## The biaxial strain in the (001) plane required for a chosen minimum direct gap in WMoSe2S2 (Pm)

At which biaxial strain in the (001) plane does the minimum direct gap of WMoSe2S2 (Pm) come to 1.08 eV, to within 0.01 eV? We answer this question with LDA calculations in GPAW. All structures entered the calculations in the form obtained from an earlier relaxation with r2SCAN+D3(BJ). Runs may be carried out at 0, +1, +2 and +3 %, and at no other settings.

The first run, at +1 %, gives 1.06 eV. The result lies below the target. To learn in which direction to move, we make a second run at 0 % and obtain 1.12 eV. Between the neighbouring settings 0 % and +1 % the result passes through the target value 1.08 eV, but neither setting brings it within the tolerance. The best available choice is +1 %, which gives 1.06 eV. A linear estimate between the two results places the target near +0.7 %.